# Finding the share of Si replaced by Ga that gives Si5Ge3 (Cmm2) the wanted lattice parameter a

Which share of Si replaced by Ga gives Si5Ge3 (Cmm2) a lattice parameter a of 7.8486 Å, within 0.0007 Å? Calculations with MACE-MPA-0 in MACE settle this. We can run the calculations only at 0, 2.5, 5 and 10 %.

Starting at 2.5 %, we obtain 7.8524 Å. The value is too high. With only one run we cannot tell the direction, so a second run at 5 % follows and gives 7.8567 Å. From the last two runs, a linear estimate gives about 0.3 %. The nearest setting we can use is 0 %, and it gives 7.8489 Å. With this result inside the tolerance, the search is complete.